We search for the pressure at which the maximum zone-centre phonon frequency without LO shift of CaS (rock salt) reaches 237.7 cm⁻¹ within 2.0 cm⁻¹, using PBE calculations in Quantum ESPRESSO. The available settings are limited to 0, 1, 2, 3 and 4 GPa.

Our starting point is 4 GPa, with a result of 246.1 cm⁻¹. Because the first run already sits at the end of the available range and its result is too high, the search continues on the one remaining side with 2 GPa, which yields 231.6 cm⁻¹. From a straight line through the two most recent runs, the target lies at roughly 2.8 GPa. At 3 GPa, the closest available setting, we find 239.0 cm⁻¹. The result meets the target of 237.7 cm⁻¹ within the tolerance, so the search stops after three runs.